A worked search through sheets that contain lead for a given energy above the bulk

Among 9 sheets that contain lead, the one with an energy above the bulk of 0.179 J/m² is to be found, to within 0.010 J/m². The candidates are calculated one at a time in the unnamed plane-wave code with r2SCAN+rVV10.

For each candidate, the mean nearest-neighbour distance has been calculated before. The values are as follows.

<table>
<tr><th>candidate</th><th>form</th><th>mean nearest-neighbour distance (Å)</th></tr>
<tr><td>PbBi2Te4</td><td>single layer</td><td>3.1243</td></tr>
<tr><td>PbBr2</td><td>single layer</td><td>3.0423</td></tr>
<tr><td>PbI2</td><td>2 layers</td><td>3.2365</td></tr>
<tr><td>PbSnS2</td><td>single layer</td><td>2.5975</td></tr>
<tr><td>SnPb3O4</td><td>3 layers</td><td>2.2437</td></tr>
<tr><td>ZnPbO2</td><td>3 layers</td><td>2.0802</td></tr>
<tr><td>SnPbTeSe2</td><td>3 layers</td><td>2.8429</td></tr>
<tr><td>SiPbTeC</td><td>2 layers</td><td>2.1325</td></tr>
<tr><td>PbSeO3</td><td>single layer</td><td>1.8186</td></tr>
</table>

For sheets that contain lead, the mean nearest-neighbour distance and the energy above the bulk have mostly moved in opposite directions in earlier results: a larger mean nearest-neighbour distance went with a lower energy above the bulk. The next candidate is chosen on this basis. First, SnPbTeSe2 is calculated, and a value of 0.388 J/m² is found. A larger mean nearest-neighbour distance should bring the value down, so PbI2 is chosen, with 3.2365 Å. Its result is 0.185 J/m². This crystal is therefore the one that was looked for, and the search is complete.